# Search over biaxial strain in the (001) plane for the target density of states near the Fermi level of Ti2NiWSi4 (Pm)

The goal is the biaxial strain in the (001) plane that brings the density of states near the Fermi level of Ti2NiWSi4 (Pm) to 0.440 states/eV per atom, with a tolerance of 0.007 states/eV per atom. The runs use PBE in SIESTA. The crystal structures come from a prior relaxation with PBEsol. For this question, the workflow performs runs at -2.4, -1.2, 0, +1.2 and +2.4 % and at no intermediate setting.

A first run at 0 % returns 0.473 states/eV per atom. Too high, and with only one run the right direction is unclear, so we probe -2.4 %, which returns 0.404 states/eV per atom. A straight line through the last two runs reaches the target at about -1.1 %. The nearest available setting is -1.2 %, which gives 0.437 states/eV per atom. That is within the tolerance, which ends the search after three runs.